### Finding the right biaxial strain in the (010) plane for the density of In4NiAg6Au (Cm)

Our aim was to tune the biaxial strain in the (010) plane until the density of In4NiAg6Au (Cm) came within 0.02 g/cm³ of 10.24 g/cm³. All runs were done in VASP with r2SCAN. Only the settings -2, -1, 0, +1 and +2 % were possible for the runs.

The run at −1 % comes out at 10.43 g/cm³. Our current value is too high. From physics we expect that stretching a crystal usually lowers its density. Following that, we chose 0 %, and it gave 10.33 g/cm³. The linear estimate from the last two runs is about +0.9 %. We used +1 %, the nearest available setting, which gives 10.23 g/cm³. That is within the tolerance, so the search stops here.